To see where the lattice parameter a of Ge (diamond) comes to 5.440 Å within 0.010 Å, I varied the share of Ge replaced by Si and calculated each case with PBEsol in VASP. Of all the settings, only 0, 37.5, 50, 87.5 and 100 % are open to me for runs.

The first calculation was at 50 %. It came out at 5.539 Å. That is too high, and from one run I couldn't tell which way to go, so I tried 0 % next. It gave 5.674 Å. Following a straight line through the last two results, I expected the target near 87 %. So I tried 87.5 %, the nearest setting, and got 5.461 Å. The last two runs, joined by a straight line, point to about 96 %. I went with 100 %, the closest I could do, which gave 5.436 Å. That falls within the tolerance, so I did not need further runs. It took four runs in all.